**Mean nearest-neighbour distance of AuPd (R-3m) as a function of biaxial strain in the (10-10) plane**

At what biaxial strain in the (10-10) plane does the mean nearest-neighbour distance of AuPd (R-3m) come to 2.7821 Å, within 0.0020 Å? To answer this, we carried out PBEsol calculations with Quantum ESPRESSO 7.5. The setting can take only the values 0, +1.2, +2.4 and +3.6 %, and no other values were available for the calculations.

The search begins at 0 %, with a result of 2.8079 Å. Because the first run was made at an extreme setting and its value came out too high, the search can move in one direction only. With +2.4 %, the result is 2.7808 Å. This is within the tolerance of the target, and the search ends here. Between the runs, an interpolated estimate for exactly 2.7821 Å is about +2.28 %.